The goal is to find the pressure at which the lattice parameter a of Co3NiSi4 (R3) comes to 6.2187 Å, give or take 0.0020 Å. The tool for this is PBEsol, run in GPAW 26.7.0. Runs were possible at a fixed set of values, namely 0, 1.5, 3 and 6 GPa.

We start at 0 GPa. The result is 6.2315 Å.

A known effect guides the next step: pressure usually shortens the lattice parameters. The value so far is too high. So the search moves to 1.5 GPa. That run gives 6.2185 Å.

That counts as a match for 6.2187 Å. The search stops after two runs.